MACE-MPA-0 calculations in MACE are run on 11 crystals that contain zirconium, one at a time, until one shows a formation energy of −2.966 eV/atom within 0.100 eV/atom. From earlier calculations, the candidates have the following mean nearest-neighbour distances:

| candidate | mean nearest-neighbour distance (Å) |
|---|---|
| Zr2TeSO2 (P2_1) | 2.310 |
| Ba3Zr2HfO9 (P-3m1) | 2.287 |
| Zr5Al2C3 (R-3m) | 2.440 |
| ZrHfZn2 (P4mm) | 2.817 |
| SrZrAl2O6 (R32) | 1.977 |
| ZrSiO4 (P4/mmm) | 2.066 |
| SrZr3Pb2O9 (Amm2) | 2.138 |
| Zr3Pt (P6_3/mmc) | 2.977 |
| ZrTi2N3 (I4/mmm) | 2.090 |
| ZrAlFe4 (Pmma) | 2.510 |
| ZrPd (CsCl type) | 2.909 |

Among crystals that contain zirconium, a larger mean nearest-neighbour distance has mostly gone with a higher formation energy in earlier results, and the search uses this. The first calculation, for Zr5Al2C3, gives a formation energy of −0.735 eV/atom. The last result is above the target, so SrZrAl2O6 follows, whose mean nearest-neighbour distance of 1.977 Å is smaller. It yields −3.126 eV/atom. A straight line through the last two results puts the target at a mean nearest-neighbour distance of about 2.008 Å. Of the remaining candidates, ZrSiO4 comes nearest (2.066 Å) and gives −2.457 eV/atom. The search ends without a match. Based on the results so far and the rule guiding the search, the wanted crystal should have a mean nearest-neighbour distance between 1.977 Å and 2.066 Å, but none of the untried candidates falls in that range. The closest result was that of SrZrAl2O6, at −3.126 eV/atom.